Among 11 crystals of three elements, I searched for a mean nearest-neighbour distance of 2.60 Å within 0.04 Å, running SevenNet-l3i5 in SevenNet for one candidate at a time. Mean atomic mass is available for all candidates beforehand:

| candidate | structure | mean atomic mass (u) |
|---|---|---|
| ZrW3Si5 | Cm | 87.02 |
| Ge2Sb2Te5 | Cm | 114.09 |
| BaGeF6 | R-3m | 40.49 |
| TiC2O6 | C2 | 18.65 |
| CoNi2Cu | F-43m | 59.97 |
| ZrSiO4 | I-4m2 | 30.55 |
| SiGeO4 | P321 | 27.45 |
| HfTiO4 | P2/c | 48.39 |
| Ni2PI | Pmn2_1 | 68.81 |
| TiNbN2 | P-6 | 42.20 |
| MgCdSe2 | P3m1 | 73.66 |

In crystals of three elements, the mean atomic mass and mean nearest-neighbour distance have mostly moved together in earlier results: a higher mean atomic mass, a larger mean nearest-neighbour distance. That is used to pick the next candidate. I started with BaGeF6. Result: 1.96 Å. Below target, so the next candidate has a higher mean atomic mass: ZrW3Si5 at 87.02 u. It gives 2.59 Å. This crystal meets the target within the tolerance. Total: two runs.